Problem: at which biaxial strain in the (001) plane does the density of V (bcc) reach 6.218 g/cm³, to within 0.005 g/cm³? This is answered by calculations with PBE in VASP 6.6.1. The runs are restricted to -1, -0.5, 0, +0.5 and +1 %, and no other settings are available.

Starting at -0.5 %, the calculation gives 6.300 g/cm³. The current result is too high. Given that stretching a crystal usually lowers its density, 0 % is the sensible next choice, and it yields 6.273 g/cm³.

A straight line through the two latest results meets the target near +1.02 %, so the next run is at +1 %: 6.221 g/cm³. This falls within the tolerance, which ends the search.